### Selecting from crystals of space group P4/mmm by volume per atom

Here the search runs over 10 crystals of space group P4/mmm, seeking a volume per atom of 12.369 Å³ within 0.400 Å³. We compute one candidate at a time, with PET-OMat-S in UPET 0.3.1.

The candidates and their known mean atomic masses are as follows.

```
candidate  mean atomic mass (u)
MnCuTe2                    93.4
Sn4Te2SeS                 105.1
BaFe2SnO6                  46.4
SrTi2SnO6                  39.8
Zn2GaCoN                   54.7
Zr2NiAg                    87.3
Ti3Rh2Mo                   74.2
FeNiAu2                   127.1
Sc6AlGaC2                  39.0
CuHgPb2O4                  92.8
```

For crystals of space group P4/mmm, previous results suggest that the volume per atom is mostly larger where the mean atomic mass is higher. The choice is guided by this. The first candidate is Zr2NiAg, with a volume per atom of 18.209 Å³. That is too high, so next we take a crystal with a lower mean atomic mass: Zn2GaCoN, whose mean atomic mass is 54.7 u. It gives 13.473 Å³. From a straight line through the last two results, the target should lie at a mean atomic mass of about 47.1 u. Among the remaining crystals, BaFe2SnO6 is closest with 46.4 u. Its result is 12.328 Å³. The search is therefore over: this crystal meets the requirement.